## Screening crystals of space group C2/m by minimum direct gap

Calculations in GPAW 26.7.0 with PBE0@PBE give the minimum direct gap of one candidate at a time. The search covers 13 crystals of space group C2/m. The target is 5.826 eV, within 0.200 eV. The structures were relaxed beforehand with PBE+D3(BJ), a different method.

Each candidate comes with a known mean atomic mass:

```json
[
  {"candidate": "SnSeS", "mean atomic mass (u)": 76.58},
  {"candidate": "HfSeS", "mean atomic mass (u)": 96.51},
  {"candidate": "As2Te3", "mean atomic mass (u)": 106.53},
  {"candidate": "CdSbSe3", "mean atomic mass (u)": 94.22},
  {"candidate": "Bi4Se3S3", "mean atomic mass (u)": 116.90},
  {"candidate": "AlCl3", "mean atomic mass (u)": 33.33},
  {"candidate": "LiBiCl4", "mean atomic mass (u)": 59.62},
  {"candidate": "MgZnS10", "mean atomic mass (u)": 34.19},
  {"candidate": "ZrHfS4", "mean atomic mass (u)": 66.33},
  {"candidate": "As2Se3", "mean atomic mass (u)": 77.35},
  {"candidate": "ZnCd2Cl6", "mean atomic mass (u)": 55.88},
  {"candidate": "InSe", "mean atomic mass (u)": 96.90},
  {"candidate": "MgCdI4", "mean atomic mass (u)": 107.39}
]
```

Earlier results for crystals of space group C2/m show a trend. Those with a higher mean atomic mass mostly have a smaller minimum direct gap. This guides the choice. The search begins with InSe. It gives 2.259 eV. This falls short. A lower mean atomic mass should help, so ZnCd2Cl6 is tried. Its mean atomic mass is 55.88 u, its result 5.867 eV. This is within the tolerance. It is the crystal we were looking for.